## A target electron affinity among films that contain tellurium

We have 12 films that contain tellurium and want the one whose electron affinity is 3.199 eV, within 0.050 eV. Each candidate gets its own PBE calculation in GPAW 26.7.0, one after another.

From earlier calculations we already know the band gap of each candidate, which is listed here:

```
candidate	crystal structure	film	band gap (eV)
NaBiTe2(11-20)	R-3m	9.0 Å	1.220
TeO2(010)	P2_12_12_1	7.7 Å	3.044
Zn3Te2O(10-10)	–	11 Å, O at the surface	0.600
Pb3TeSeS(010)	Imm2	6.3 Å	1.259
MgSnTeC(11-20)	R3m	5.8 Å	0.337
BeTe(10-10)	wurtzite	13.8 Å	2.010
HgCdTe2(11-20)	P3m1	9.4 Å	1.139
As2Te3(100)	C2/m	13.9 Å	0.521
Ge2SnTe2S(010)	Cm	6.3 Å	0.561
Bi4AsTe4I(010)	C2/m	8.7 Å	0.362
ZnCdTeSe(11-20)	R3m	8.8 Å	1.443
In2Te3(11-20)	R-3m	4.3 Å	1.145
```

So, going by earlier results for films that contain tellurium, a larger band gap mostly means a smaller electron affinity, and that is how the candidate is chosen.

Our first pick is ZnCdTeSe(11-20). It comes out at 4.057 eV.

The value lies above the target. A crystal with a larger band gap should help, so TeO2(010) (3.044 eV) is next, giving 2.830 eV.

The value is too low. The next choice is therefore BeTe(10-10), which has a smaller band gap of 2.010 eV, and its result is 3.181 eV.

That settles it: this crystal is the one we were looking for.